# A target density among crystals of the CsCl type that contain ruthenium

One candidate at a time, vdW-DF-cx calculations in SIESTA 5.4.2 give the density of 8 crystals of the CsCl type that contain ruthenium, until one reaches 13.99 g/cm³ within 0.10 g/cm³. Each candidate's mean atomic mass is available in advance and appears in the table below.

| candidate | mean atomic mass (u) |
|---|---|
| VRu | 76.01 |
| RuMo | 98.51 |
| FeRu | 78.46 |
| HfRu | 139.78 |
| GaRu | 85.40 |
| TiRu | 74.47 |
| CoRu | 80.00 |
| AlRu | 64.03 |

Earlier results for crystals of the CsCl type that contain ruthenium show that those with a higher mean atomic mass mostly have a higher density. The search uses this to choose the next candidate.

The first run, for RuMo, yields a density of 11.07 g/cm³. Too low. The next candidate, HfRu, has a higher mean atomic mass of 139.78 u and gives 13.93 g/cm³. The result is close enough to the target, and the search stops at this crystal.